Out of 13 crystals of space group I4/mcm, one is sought whose formation energy equals -1.974 eV/atom within 0.090 eV/atom. The formation energy is computed candidate by candidate with PBE in VASP.

The starting point is the mean nearest-neighbour distance of each candidate, taken from earlier calculations. The table lists them.

```
candidate  mean nearest-neighbour distance (Å)
HfPbO3                                  2.2076
PdPb2                                   3.0020
Nb5Ge3                                  2.6420
GaBiO3                                  2.0878
GaTe                                    2.8535
CdPbS2                                  2.7494
TlSe                                    2.9305
Na2Hg                                   3.2094
AlGaO3                                  1.9025
Ba5Si3                                  3.2269
Cd5Ge3H                                 2.4429
Ni2Ir                                   2.3903
MgGeO3                                  1.9535
```

For crystals of space group I4/mcm, those with a larger mean nearest-neighbour distance have mostly shown a higher formation energy in earlier results. The choice of the next candidate follows this pattern.

Nb5Ge3 is calculated first. The result is -0.492 eV/atom. The value exceeds the target, so the search moves to a smaller mean nearest-neighbour distance. The next candidate, AlGaO3, has 1.9025 Å. It yields -2.001 eV/atom. It meets the target of -1.974 eV/atom within the tolerance. The search ends after two runs.